## Tuning the strain normal to the plane of Li2CuS2 (P-4m2) by biaxial strain in the (001) plane

This entry determines, by PBE calculations in GPAW, the biaxial strain in the (001) plane at which Li2CuS2 (P-4m2) attains a strain normal to the plane of -3.1 % within 0.3 %. Only the settings -3, -1.5, +1.5 and +3 % are open to calculation.

I start at -1.5 % and obtain 1.4 %. The value so far is too high. Since a crystal that is stretched in a plane usually gets thinner across it, I move to +3 %, which gives -3.2 %. That meets the target: at +3 % the value is -3.2 %, after two runs in all. By interpolating between the runs I estimate that exactly -3.1 % is reached at about +2.90 %.